Finding a crystal with a given density among crystals of space group P2_1/m

I wanted to find which of 12 crystals of space group P2_1/m has a density of 9.5 g/cm³, within 0.1 g/cm³, calculating the density for one candidate at a time with r2SCAN+D3(BJ) in VASP 6.6.1. The candidates and their known mean atomic mass are as follows.

```
candidate,mean atomic mass (u)
MoTe2,117.05
ZnSeCl,59.93
Re2Te3Se,139.03
MoS2,53.36
CdSnO2,65.78
Mo2TeSe2S,84.92
ZrTe3,118.51
ReMoSe4,99.67
MoSe2,84.63
NbBiTe4,135.38
AgCNO,37.47
BiSbTe2Se,132.98
```

To choose among the candidates, I rely on earlier results for crystals of space group P2_1/m, which show that those with a higher mean atomic mass mostly have a higher density.

My first calculation was for NbBiTe4. It gave 7.5 g/cm³. The result is below the target. Next came Re2Te3Se, with a higher mean atomic mass of 139.03 u, which gave 9.5 g/cm³. That matches the target of 9.5 g/cm³ within the tolerance, so this is the crystal I was after.